Identifying a crystal with a specified maximum zone-centre phonon frequency without LO shift among crystals that contain platinum

A search was undertaken among 11 crystals that contain platinum for a maximum zone-centre phonon frequency without LO shift of 261.05 cm⁻¹, within 7.00 cm⁻¹. Candidates are treated individually, with PBE+D3(BJ) in GPAW.

For each candidate, the mean nearest-neighbour distance has been determined in earlier calculations. These values are as follows.

```
candidate  structure  mean nearest-neighbour distance (Å)
PtTe2      CdI2 type                                 2.70
PtSnS4          C2/m                                 2.43
HfPtSe2S2         Pm                                 2.48
PtSeS          P-6m2                                 2.51
PtSn2S6        P-3m1                                 2.52
ZrPtSe4        P-3m1                                 2.60
PtSe2      CdI2 type                                 2.53
PtAs2         I4/mmm                                 2.71
ZrPtS4          P3m1                                 2.47
PtSnSeS3        P3m1                                 2.51
PtSb2          P-3m1                                 2.69
```

Among crystals that contain platinum, earlier results indicate that a larger mean nearest-neighbour distance mostly goes with a lower maximum zone-centre phonon frequency without LO shift. The selection of candidates is guided accordingly. The first candidate is PtSb2, whose maximum zone-centre phonon frequency without LO shift comes out as 152.14 cm⁻¹. Because the result is too low, a candidate with a smaller mean nearest-neighbour distance followed, namely PtSn2S6 with 2.52 Å. The calculated value is 357.79 cm⁻¹. The last two results, taken on a straight line, point to a mean nearest-neighbour distance of approximately 2.60 Å. This is best matched among the remaining crystals by ZrPtSe4, with 2.60 Å. The result was 259.01 cm⁻¹. The result matches the target of 261.05 cm⁻¹, so this is the crystal that was looked for.